Here the question is which of 12 crystals of space group Pmmm has a Young's modulus of 182 GPa, within 10 GPa. To answer it, I calculate the Young's modulus with PET-OMAD-S in UPET, one crystal at a time. The following table lists the mean nearest-neighbour distance for every candidate, as known from earlier calculations.

```
candidate     mean nearest-neighbour distance (Å)
ZrTaGe2                                      2.67
Ta4Si3Ge                                     2.58
MgScB4                                       2.01
Al5Ru                                        2.60
Cu3TeC                                       2.09
HfAlB4                                       1.98
Mg2Sn2TeSe2S                                 2.83
TiNb7N8                                      2.16
W2SiGeO8                                     1.88
In3Ag12Au                                    2.89
Ti7TaSi8                                     2.60
ZrTeO4F2                                     1.99
```

Among crystals of space group Pmmm, a larger mean nearest-neighbour distance mostly goes with a lower Young's modulus, as earlier results show. This tells me which candidate to try. I start with Mg2Sn2TeSe2S, whose Young's modulus comes out as 74 GPa. The result lies below the target. Next I take Ta4Si3Ge, with a smaller mean nearest-neighbour distance of 2.58 Å, and obtain 182 GPa. This candidate is the one I wanted, found after two runs.